Our aim is to tune the share of In replaced by Al until the volume per atom of GaInP2 (Cm) equals 22.886 Å³ within 0.100 Å³, with every step computed using PET-MAD-S 1.6 in UPET. Runs can be made at 0, 33.3, 66.7 and 100 %, but not at values in between or beyond these.

The first run, at 100 %, gives 20.385 Å³.

An extreme setting was used for the first run, and the value it produced is too low. This leaves settings on one side only, and the natural next step is 66.7 %. That run gives 21.182 Å³.

The last step went the right way but not far enough, so the next run is at 0 %, further on. It gives 22.857 Å³.

The result is close enough to the target value of 22.886 Å³ to fall within the tolerance, and the search is complete after three runs.

The runs described above are gathered in the table that follows, arranged in the order in which they were performed.

\begin{tabular}{lr}
\hline
share replaced (\%) & volume per atom (Å³) \\
\hline
100 & 20.385 \\
66.7 & 21.182 \\
0 & 22.857 \\
\hline
\end{tabular}